**Screening crystals that contain aluminium by Fermi velocity**

The task is to find, among 8 crystals that contain aluminium, the one with a Fermi velocity of 5.58 ×10⁵ m/s within 0.20 ×10⁵ m/s. Calculations with LDA+SOC in FLEUR treat the candidates one by one. A separate method, r2SCAN, supplies the relaxed crystal structures used here. Below, the table shows the mean atomic mass of each candidate, available beforehand.

| candidate | structure | mean atomic mass (u) |
|---|---|---|
| AlRu | CsCl type | 64.0 |
| NbAlC2 | P4/mmm | 36.0 |
| AlCo | CsCl type | 43.0 |
| ZrAlCu2 | Heusler | 61.3 |
| AlAg | CsCl type | 67.4 |
| AlCu2Ru | Heusler | 63.8 |
| AlNi | CsCl type | 42.8 |
| AlCu2Pt | Heusler | 87.3 |

For crystals that contain aluminium, earlier results link a higher mean atomic mass to a higher Fermi velocity in most cases. The choice of the next candidate follows this trend.

The first result, for AlCu2Ru, is 3.67 ×10⁵ m/s. That is too low, so the next candidate has a higher mean atomic mass: AlAg, with a mean atomic mass of 67.4 u. It gives 8.73 ×10⁵ m/s. The last two results, joined by a straight line, point to a mean atomic mass of about 65.2 u. AlRu (64.0 u) lies nearest and gives 5.57 ×10⁵ m/s. This crystal meets the target of 5.58 ×10⁵ m/s, so no further candidate follows.